At which biaxial strain in the (100) plane does the density of CaLi4B2O6 (Pnnm) reach 2.40 g/cm³, within 0.01 g/cm³? This section answers the question with PET-MAD-S 1.6 calculations in UPET 0.3.1. The runs can only be made at the following settings: -1.5, 0, +1.5 and +3 %.

A first calculation at +1.5 % yields 2.36 g/cm³.

To correct a value that is too low, we use the fact that stretching a crystal usually lowers its density. This leads to -1.5 %, and the run gives 2.44 g/cm³.

If we draw a straight line through the last two results, it meets the target at roughly 0.0 %. We use the closest setting, 0 %, and obtain 2.40 g/cm³.

That is close enough to 2.40 g/cm³, and no further runs are needed.